# A crystal with a chosen band gap, picked from crystals that contain silver

Question: which of 10 crystals that contain silver has a band gap of 3.5 eV, within 0.1 eV? The band gap is calculated with HSE06 in VASP, one candidate at a time.

The table below gives the mean nearest-neighbour distance of every candidate. These values come from earlier calculations.

```
candidate     structure  mean nearest-neighbour distance (Å)
AgBiSe2             R3m                                 2.70
InAg3        Cu3Au type                                 2.98
Ag2HgSiSe3O          Cm                                 2.17
ZnAgSbO4            I-4                                 1.97
ZnAgAsO4            I-4                                 1.83
AlAgHg2S4         I-42m                                 2.38
ZnAgPO4             I-4                                 1.72
AlAgO2            I-42d                                 1.92
Mg2AlAgSe4        I-42m                                 2.47
BeAg2SiS4           I-4                                 2.23
```

For crystals that contain silver, earlier results indicate that the band gap is mostly smaller where the mean nearest-neighbour distance is larger. The search uses this to decide which candidate to try.

First candidate: Ag2HgSiSe3O, with 1.1 eV.

This is too low. The next candidate is ZnAgPO4, whose mean nearest-neighbour distance is smaller, at 1.72 Å. It gives 3.5 eV.

This is the crystal searched for. The search ends.